For ZrO2 (P4_2/nmc), we search for the pressure that yields a volume per atom of 11.2 Å³, allowing a deviation of 0.1 Å³. Each trial is a calculation with PBE in the unnamed plane-wave code. For this question we are restricted to runs at 0, 4.5, 15 and 22.5 GPa.

We begin at 0 GPa, where the calculation yields 11.6 Å³.
The result up to this point is too high. It is known that pressure lowers the volume per atom, so the setting has to be shifted accordingly, and with 4.5 GPa the calculation gives 11.2 Å³.
The target is met at 4.5 GPa, where the result is 11.2 Å³. This took two runs.